The mean nearest-neighbour distance of crystals of space group R-3: a targeted screening

The mean nearest-neighbour distance of 14 crystals of space group R-3 is to be calculated with MACE-MPA-0 in MACE, one candidate at a time, until one meets 1.491 Å within 0.020 Å.

The candidates and their known mean atomic mass are listed below.

| candidate | mean atomic mass (u) |
|---|---|
| Sr2YRuO6 | 46 |
| CaMgC2O6 | 18 |
| CoSnO3 | 45 |
| La2YGaO6 | 53 |
| NiMo6Se8 | 84 |
| CaMnC2O6 | 22 |
| Li2FeOsN6 | 34 |
| LaZn2SbO6 | 49 |
| TiSnO3 | 43 |
| Sc2GaInO6 | 37 |
| Li2NbOsN6 | 38 |
| Zn2SiSnO6 | 37 |
| KAsF6 | 29 |
| La2GaInO6 | 56 |

Previous results for crystals of space group R-3 suggest that their mean nearest-neighbour distance mostly rises with the mean atomic mass, being larger where the mean atomic mass is higher. This relation guided which candidates were tried. The first calculation, for KAsF6, yields 1.930 Å. The result is above the target, so CaMgC2O6, with a lower mean atomic mass of 18 u, is calculated next and gives 1.490 Å. Its value matches the target of 1.491 Å within the tolerance, so this crystal is the one the search was looking for.